PBEsol calculations in VASP 6.6.1 locate the strain along [100] under uniaxial stress that gives Ti2CoPtSi2 (P2_1/m) a density of 8.237 g/cm³, within 0.006 g/cm³. The setup permits calculations at 0, +1.2, +2.4 and +3.6 % and at no other settings.

We start at 0 % and obtain 8.280 g/cm³. The current result is too high, and stretching a crystal usually lowers its density. The search therefore tries +2.4 % next and obtains 8.194 g/cm³. A straight line through the last two runs reaches the target at about +1.2 %. The nearest available setting is +1.2 %, which gives 8.237 g/cm³. That meets the target of 8.237 g/cm³ within the tolerance, and the search stops.

All runs described so far appear in the table below in the order they were made.

\begin{tabular}{lr}
\hline
strain (\%) & density (g/cm³) \\
\hline
0 & 8.280 \\
2.4 & 8.194 \\
1.2 & 8.237 \\
\hline
\end{tabular}